The question is simple to state: what thickness of a film with (11-20) faces gives MgZnSe2 (R3m) an ionisation energy of 5.913 eV, to within 0.006 eV? Calculations with PBE in the unnamed code provide the answer. The settings at which I am able to carry out runs are 4.1, 8.3, 12.4 and 16.6 Å.

At 12.4 Å the calculation gives 5.929 eV. The value is too high. With only one run I cannot tell in which direction to move, so I try 8.3 Å next and obtain 5.974 eV. The value moved away from the target. Going the other way, to 16.6 Å, I get 5.913 eV. That is close enough to the target of 5.913 eV, and I stop after three runs.